### Screening crystals of space group R3 for a specified Debye temperature

Task: search 12 crystals of space group R3 for a Debye temperature of 429.3 K within 20.0 K, running SevenNet-0 in SevenNet 0.13.0 for one candidate at a time. From earlier calculations, the candidates have the following values of volume per atom.

| candidate | volume per atom (Å³) |
|---|---|
| Ga5InAs6 | 24.7 |
| CsTlPb2F6 | 22.5 |
| Mg2TiSiO6 | 9.8 |
| Ti2GaCuO6 | 10.6 |
| NiSnBi2O6 | 13.6 |
| Li2TaPO6 | 9.1 |
| ScAlGaInSe6 | 23.7 |
| MgZn3Cd2O6 | 13.8 |
| AlBi3O6 | 14.4 |
| LuAlGa2O6 | 10.5 |
| CdCoSn2O6 | 12.6 |
| Mg2SiGeSe6 | 22.4 |

Earlier results for crystals of space group R3 show volume per atom and Debye temperature mostly moving in opposite directions: a larger volume per atom, a lower Debye temperature. The next candidate is chosen accordingly. Calculating AlBi3O6 first yields a Debye temperature of 188.0 K. The result is below the target, so we move to a smaller volume per atom and take Mg2TiSiO6, at 9.8 Å³. Result: 732.5 K. The last two results, on a straight line, meet the target at a volume per atom of about 12.4 Å³. Nearest among those left: CdCoSn2O6, 12.6 Å³, giving 350.8 K. By a straight line through the last two points, the target needs a volume per atom near 12.0 Å³. Ti2GaCuO6, with 10.6 Å³, is closest among the rest and yields 485.7 K. After four runs, the search for 429.3 K stops without a match. The results and the search rule require a volume per atom between 10.6 Å³ and 12.6 Å³, and none of the remaining candidates lies in that interval. The nearest value found was 485.7 K, for Ti2GaCuO6.